In2TeS (Pmn2_1): finding the strain along [001] under uniaxial stress that gives a chosen band gap

We seek the strain along [001] under uniaxial stress at which the band gap of In2TeS (Pmn2_1) comes to 2.199 eV, within 0.010 eV. Each run is a calculation with B3LYP in VASP 6.6.1. The structures used here come from an earlier relaxation with r2SCAN. The settings open to calculation are -1, 0, +1 and +2 %.

Starting at 0 %, we obtain 2.122 eV.
The first result is too low. A second run at +2 % is needed to see the trend, and it gives 1.914 eV.
The last two runs define a straight line. It meets the target at roughly −0.7 %, so the next run is at −1 %. The value is 2.203 eV.
This meets the target of 2.199 eV within the tolerance. The search stops after three runs.